# Search over isotropic strain for a target volume per atom of InP (zinc blende)

At which isotropic strain does the volume per atom of InP (zinc blende) reach 25.46 Å³, within 0.02 Å³? PBE calculations in the unnamed code are used to find out. Calculations are available only at -2.14, -1.36, -1.21 and 0 %.

At 0 %, the first calculation yields 26.46 Å³. The search moves to −1.21 %, because the value is too high and a stretched lattice has more volume per atom. The result there is 25.51 Å³. The last step went the right way but not far enough. Going further, to −1.36 %, gives 25.39 Å³. No available setting reaches the target of 25.46 Å³ within the tolerance. The target lies between the results at the neighbouring settings −1.36 % and −1.21 %, but neither is close enough. The closest is −1.21 %, with 25.51 Å³. A straight line between the two results reaches 25.46 Å³ at about −1.27 %.